At which strain along [1-100] under uniaxial stress does the volume per atom of BiSbTe3 (R3m) reach 33.04 Å³, within 0.01 Å³? PBE+D4 calculations in CP2K are used to find out. Runs are restricted to -0.75, 0, +0.75 and +1.5 %, with no intermediate settings possible.

The first run, at 0 %, gives 32.96 Å³.

The search moves to +0.75 %, because the value is too low and stretching a crystal usually gives it more volume. The result there is 33.04 Å³. With the result this close to 33.04 Å³, within the tolerance, no further runs are needed. The search took two runs.